This search aims to identify, among 9 crystals with the zinc-blende structure, one whose effective hole mass equals 0.347 mₑ within 0.007 mₑ. The effective hole mass of each candidate is computed individually with PBEsol in GPAW 26.7.0.

Earlier calculations provide the minimum direct gap for every candidate. These values are given in the following table.

```
candidate  minimum direct gap (eV)
BP                            3.38
BAs                           3.26
BN                            8.80
CdSe                          0.48
BSb                           2.76
CuI                           1.14
AlP                           3.13
BeSe                          4.24
ZnSe                          1.24
```

For crystals with the zinc-blende structure, the effective hole mass is mostly larger where the minimum direct gap is larger, according to earlier results. This relation informs the selection.

1. The search starts with ZnSe, for which the calculation gives 0.220 mₑ.
2. The result lies below the target. Moving to a larger minimum direct gap, the next candidate is BeSe (4.24 eV), which gives 0.351 mₑ.

This lies within the tolerance, and the crystal is accordingly the one being looked for.